This section describes a search for the strain along [100] under uniaxial stress that brings the volume per atom of KLiSe (P4/nmm) to 23.513 Å³, with a tolerance of 0.020 Å³. All runs use r2SCAN+D3(BJ) in the unnamed plane-wave code. Calculations can be performed only at -0.8, 0, +0.8 and +1.6 %.

At 0 %, a value of 23.612 Å³ is obtained in the first run. The value obtained so far is too high. Since stretching a crystal usually gives it more volume, the next run is made with −0.8 %, which gives 23.510 Å³. The target is met at −0.8 %, where the value is 23.510 Å³. The search required two runs. The setting at which exactly 23.513 Å³ would be reached is estimated at about −0.776 % by interpolating between the runs.